Among 9 crystals of space group P-3m1 that contain bromine, we are looking for one with a minimum direct gap of 4.793 eV, within 0.090 eV. We compute the minimum direct gap for one crystal after another, using r2SCAN in VASP.

Here is the mean nearest-neighbour distance for each candidate, known from earlier calculations:

| candidate | mean nearest-neighbour distance (Å) |
|---|---|
| CsKBr2 | 3.4193 |
| KTlBr2 | 3.3148 |
| Cs2MgCdBr6 | 2.9317 |
| KAgBr2 | 3.0130 |
| Sc3C2Br | 2.3860 |
| KInBr2 | 3.3085 |
| KNaBr2 | 3.0847 |
| CsRbBr2 | 3.5259 |
| Li6Br3N | 2.3411 |

Earlier results give a useful rule for crystals of space group P-3m1 that contain bromine: where the mean nearest-neighbour distance is larger, the minimum direct gap is mostly larger as well. We let this guide the choice.

We begin with KAgBr2. The calculation gives 2.926 eV. This is below the target. The next crystal is CsRbBr2, whose mean nearest-neighbour distance of 3.5259 Å is larger. It gives 4.844 eV. This is the one, so we stop the search here.